Finding a crystal with a chosen mean nearest-neighbour distance among crystals that contain titanium

Which of these 15 crystals that contain titanium has a mean nearest-neighbour distance of 2.7618 Å, within 0.0300 Å? We calculate the mean nearest-neighbour distance for one candidate at a time, using PBE in VASP. The table below lists the mean atomic mass of each candidate, which we already know.

```
candidate    structure  mean atomic mass (u)
TiCu2PbO4        I-4m2                  55.8
Ti8V2C3N3         P3m1                  35.2
TiW2              Fmmm                 138.5
CaTi2PbO6       P4/mmm                  43.9
TiAlNi6         P4/mmm                  53.4
Sr2TiMoO6         I4/m                  41.5
K2TiPbO4         I-4m2                  49.7
TiGe              R-3m                  60.2
TiCu2WO6            R3                  45.5
Ti2NbVO8          Cmm2                  30.6
Ti2BiSbO6           Cm                  52.2
TiMoSeS           P3m1                  63.7
Ti3Ta3Al2C4      P-3m1                  65.7
NaTiCu3Se4       P-43m                  64.2
TiMoSi4           Amm2                  42.7
```

Earlier results for crystals that contain titanium show that those with a higher mean atomic mass mostly have a larger mean nearest-neighbour distance. We use this to guide our choice.

1. We start with TiMoSeS. Its mean nearest-neighbour distance comes out as 2.4886 Å.
2. That is too low, so next we try a crystal with a higher mean atomic mass: Ti3Ta3Al2C4, whose mean atomic mass is 65.7 u. It gives 2.2710 Å.
3. The value for Ti3Ta3Al2C4 went the wrong way, even though its mean atomic mass suggested otherwise. So the mean atomic mass is not all that counts, and we continue. We are below the target, which points to a higher mean atomic mass. The next candidate is TiW2, with a mean atomic mass of 138.5 u, and it gives 2.7405 Å.

This is the one we were after, with the target of 2.7618 Å met, and the search ends after three runs.